Among 10 crystals of four elements, a crystal with a volume per atom of 22.4 Å³, within 0.2 Å³, is sought. Candidates are calculated one after the other with PBE+D3(BJ) in GPAW.

Each candidate is listed below with its mean atomic mass, which was known beforehand.

| candidate | structure | mean atomic mass (u) |
|---|---|---|
| W3MoSe5S3 | P3m1 | 95 |
| HfTiVTe6 | P3m1 | 116 |
| ZrHfSn2S8 | P3m1 | 64 |
| WSnTeS3 | P3m1 | 88 |
| NbMoSn2S8 | Pmm2 | 57 |
| BaGeCO | P3m1 | 59 |
| NaBH4O4 | P2_1/c | 10 |
| TaMoAs2I2 | Cm | 113 |
| TaMoTe2S2 | P3m1 | 99 |
| AgBiSCl2 | Cmcm | 84 |

Earlier results for crystals of four elements show that those with a higher mean atomic mass mostly have a larger volume per atom. This trend is used to guide the choice of candidates. A first calculation was made for TaMoTe2S2, giving 21.1 Å³. To bring the result up, a candidate with a higher mean atomic mass is needed. The next calculation is for TaMoAs2I2, with a mean atomic mass of 113 u, and gives 22.5 Å³. Since this crystal meets the target, it is taken as the result of the search, which required two runs.